We searched among 12 crystals that contain sulfur for one with a minimum direct gap of 1.614 eV, within 0.080 eV, calculating the minimum direct gap with LDA in VASP for one candidate at a time. All calculations were performed on structures that had previously been relaxed with PBEsol. The known values of the mean atomic mass for the candidates are collected in the following table.

| candidate | structure | mean atomic mass (u) |
|---|---|---|
| ZnS | NiAs type | 49 |
| Zn2SeS | P3m1 | 60 |
| TaNbS5 | P2/m | 62 |
| Cd4SiS6 | Cc | 61 |
| TiP2S6 | Fdd2 | 34 |
| MgAl2Se2S2 | I4_1md | 43 |
| HgS | P3_221 | 116 |
| BaSnS3 | P6_3/mmc | 70 |
| ZnH4SN2 | P2_1 | 16 |
| AlPS4 | I-4 | 31 |
| SrCu2S2 | I4/mmm | 56 |
| Cd4GeS6 | Cc | 65 |

The choice of candidates was guided by earlier results for crystals that contain sulfur, in which a higher mean atomic mass mostly goes together with a smaller minimum direct gap.

The first candidate, ZnH4SN2, gives a minimum direct gap of 2.960 eV. As the value lies above the target, the search continued with TaNbS5, which has a higher mean atomic mass of 62 u and gives 0.463 eV. Going by a linear estimate through the last two results, the target lies at a mean atomic mass near 41 u. Among the remaining crystals, MgAl2Se2S2 is closest with 43 u, and it gives 1.668 eV. Its value matches the target of 1.614 eV within the tolerance, so this is the crystal that was sought.